For SiC (zinc blende), the biaxial strain in the (110) plane giving a mean nearest-neighbour distance of 1.8960 Å, to within 0.0006 Å, was sought through a series of calculations with PBE in VASP 6.6.1. The runs were restricted to the following settings: 0, +0.75, +1.5 and +2.25 %.

A first calculation at +2.25 % yielded 1.9091 Å. The value so far was too high. Since stretching a crystal usually moves its atoms apart, the next run used +1.5 %, which gave 1.9049 Å. From the last two runs, a linear estimate placed the target at roughly -0.09 %. The nearest setting available was 0 %, which gave 1.8963 Å. This was within the tolerance, and the search ended.